# A search over crystals of space group Cm for a given effective electron mass

Using PBE in GPAW 26.7.0, the effective electron mass of 10 crystals of space group Cm is calculated one at a time until one comes to 0.223 mₑ, within 0.020 mₑ.

We already have the minimum direct gap of each candidate from earlier calculations. I have listed them here:

| candidate | minimum direct gap (eV) |
|---|---|
| Zn2Cd4Te3Se3 | 0.467 |
| Y2SiGeO7 | 4.444 |
| ZnCdSn4O6 | 1.435 |
| MgZn2CdTe4 | 1.106 |
| LuTa2AlSe8 | 0.533 |
| LuTa2BiSe8 | 0.711 |
| Pt2Sn2SeS7 | 1.084 |
| AlGa2SbAs2 | 0.353 |
| Mg2SiSnO6 | 2.451 |
| Al2GaSbAs2 | 0.692 |

In earlier results for crystals of space group Cm, the ones with a larger minimum direct gap were mostly also the ones with a larger effective electron mass, and that guided the order of the search. The first candidate was ZnCdSn4O6, with an effective electron mass of 0.785 mₑ. The value is too high, so the next choice was AlGa2SbAs2, whose minimum direct gap is smaller at 0.353 eV. It came out at 0.031 mₑ. From the two latest results, a straight line suggests a minimum direct gap of roughly 0.629 eV. Among the remaining candidates, Al2GaSbAs2 is closest with 0.692 eV. Its result was 0.062 mₑ. Too low, so the search moved to a larger minimum direct gap. The next candidate, Pt2Sn2SeS7 with 1.084 eV, gave 0.460 mₑ. The linear estimate from the last two results is a minimum direct gap of about 0.851 eV. The remaining candidate nearest to that is LuTa2BiSe8, at 0.711 eV, and it gave 0.373 mₑ. To answer your question: we did not find a match. The rule guiding the search, together with what we have computed, puts the minimum direct gap of the wanted crystal somewhere from 0.692 eV to 0.711 eV. None of the candidates we have not yet tried lies in that window. The nearest result was that of LuTa2BiSe8, with 0.373 mₑ.